**Adjusting the biaxial strain in the (001) plane to reach a set band gap in ZrHfO4 (P-4m2)**

The aim was to find the biaxial strain in the (001) plane for which ZrHfO4 (P-4m2) has a band gap of 4.255 eV, to a tolerance of 0.010 eV. Calculations were carried out with WC in FLEUR. The crystal structures used in these calculations had previously been relaxed with PBE. Runs are available at -1, 0, +1 and +2 % and at no other settings.

We began at 0 %, which yielded 4.214 eV.

The value is too low, and one point alone does not indicate the direction of the trend. A second run at −1 % gave 4.287 eV.

No setting met the tolerance. The target of 4.255 eV lies between the results for −1 % and 0 %, which are neighbouring settings, but neither result is close enough. The nearer of the two is −1 %, with 4.287 eV, and linear interpolation between them places the target at about −0.6 %.